Which of the crystals that contain cadmium has the wanted formation energy?

We want to find, among 11 crystals that contain cadmium, a crystal with a formation energy of −0.553 eV/atom, allowing 0.070 eV/atom either way. The formation energy is calculated one candidate after another with MACE-MPA-0+D3(BJ) in MACE 0.3.16. The mean nearest-neighbour distance of every candidate is already known from earlier calculations, and the values are collected in the following table.

| candidate | mean nearest-neighbour distance (Å) |
|---|---|
| Cd4HgSe5 (P3m1) | 2.6605 |
| Zn3Cd2HgS6 (P3m1) | 2.4089 |
| ZnCdSi2O6 (R3) | 1.8459 |
| Cd2GeSnO6 (R3) | 1.9925 |
| MgZn4Cd3O8 (P3m1) | 2.0122 |
| Zn2Al2CdO6 (R3m) | 1.9559 |
| Mg3Zn2CdS6 (P3m1) | 2.3916 |
| CdSe (zinc blende) | 2.6588 |
| Mg2CdAs2 (P-3m1) | 2.6938 |
| MgZnCd2S4 (Cm) | 2.4110 |
| ZnGa4CdO8 (F-43m) | 2.0137 |

For crystals that contain cadmium, earlier results indicate that mean nearest-neighbour distance and formation energy mostly rise together: those with a larger mean nearest-neighbour distance tend to have a higher formation energy. We let this steer the search. First we calculate MgZnCd2S4 and obtain a formation energy of −0.917 eV/atom. The value lies below the target, so the next candidate should have a larger mean nearest-neighbour distance. We take CdSe, with 2.6588 Å, and obtain −0.579 eV/atom. So the answer is CdSe, with −0.579 eV/atom, found after two runs.